# Finding a crystal with a wanted formation energy among crystals of three elements

We search 13 crystals of three elements for a formation energy of -2.1753 eV/atom, within 0.0800 eV/atom. Candidates are calculated one by one with r2SCAN in the unnamed code. We already know the mean nearest-neighbour distances from earlier calculations. They are:

```
candidate          mean nearest-neighbour distance (Å)
VMoSi4 (Cmmm)                                   2.5643
AgBS2 (I-42d)                                   2.1013
CaCuS2 (P4/mmm)                                 2.4667
Ni5CuSn6 (P-3m1)                                2.5568
CdPb2H6 (I4/mmm)                                2.1075
InAuSn (R-3m)                                   2.8457
ScZrN2 (Pmmn)                                   2.2612
Hf2PbC (P6_3/mmc)                               2.4951
VWO4 (P2_1/m)                                   1.9078
CuSbS2 (Pnma)                                   2.3276
V6BC3 (Amm2)                                    2.0865
NbPO4 (Cmmm)                                    1.7581
ZrTiGe (R3m)                                    2.5611
```

A guide for crystals of three elements: when the mean nearest-neighbour distance is larger, the formation energy is mostly higher. Earlier results show this. The first calculation, for AgBS2, gives a formation energy of -0.3476 eV/atom. That is too high. So we take a crystal with a smaller mean nearest-neighbour distance: NbPO4, at 1.7581 Å. It gives -2.1641 eV/atom. The target was -2.1753 eV/atom, and this crystal meets it. We stop after two runs.